Target minimum optical phonon frequency of HfO2 (fluorite): search over pressure

For HfO2 (fluorite), the pressure is to be found at which the minimum optical phonon frequency equals 267.8 cm⁻¹ to within 2.0 cm⁻¹. The question is answered by calculations with PBEsol, using Quantum ESPRESSO. No settings other than 0, 4, 8 and 12 GPa were considered in the calculations.

The first run, at 12 GPa, gives 279.5 cm⁻¹.

The extreme setting used first gave too high a value. Consequently, only the settings on one side were left to be tried, and the run with 4 GPa followed, yielding 252.7 cm⁻¹.

By a linear estimate from the last two runs, the target lies at about 8.5 GPa. The run is made at the nearest available setting, 8 GPa, and gives 266.6 cm⁻¹.

The target 267.8 cm⁻¹ is thereby reached within the tolerance, and no further runs were made.